**The biaxial strain in the (0001) plane at which Ni3Pb2S2 (R-3m) reaches a target mean nearest-neighbour distance**

This section records a search for the biaxial strain in the (0001) plane that brings the mean nearest-neighbour distance of Ni3Pb2S2 (R-3m) to 2.3418 Å, with a tolerance of 0.0009 Å. All runs use PBEsol in VASP 6.6.1. Calculations are available only at the following settings: -1.5, 0, +1.5 and +3 %.

The first setting tried is -1.5 %, and the value there is 2.3344 Å. It is known that stretching a crystal usually moves its atoms apart. With the current value too low, the next run therefore uses +1.5 % and returns 2.3395 Å.

A linear estimate from the last two runs puts the target at about +2.9 %. The closest setting available is +3 %, and it gives 2.3439 Å. No setting meets the tolerance. The neighbouring settings +1.5 % and +3 % give results on either side of the target of 2.3418 Å, but neither is close enough. The nearer is +3 %, at 2.3439 Å, and linear interpolation between the two places the target at about +2.3 %.

All of the runs mentioned so far are collected below, in the sequence in which they were made.

| strain (%) | mean nearest-neighbour distance (Å) |
|---|---|
| -1.5 | 2.3344 |
| 1.5 | 2.3395 |
| 3 | 2.3439 |